The question is at which biaxial strain in the (001) plane the mean nearest-neighbour distance of KHf2BiO6 (Amm2) reaches 2.161 Å, within 0.001 Å. Calculations with PBE in VASP are used to answer it. It should be recorded that runs were possible at 0, +1.5, +3 and +4.5 % and at no other settings.

The series began at 0 %, with a result of 2.146 Å. The present result is too low, and because stretching a crystal usually moves its atoms apart, the appropriate side of the range is clear. The next run, at +1.5 %, returned 2.157 Å.

Since the last step did not go far enough, +4.5 % was tried next. The result was 2.165 Å. The last two results, joined by a straight line, indicate roughly +3.0 %. At +3 %, the closest setting, the result was 2.161 Å. The result agrees with the target of 2.161 Å within the tolerance, so no further runs are needed. The search took four runs.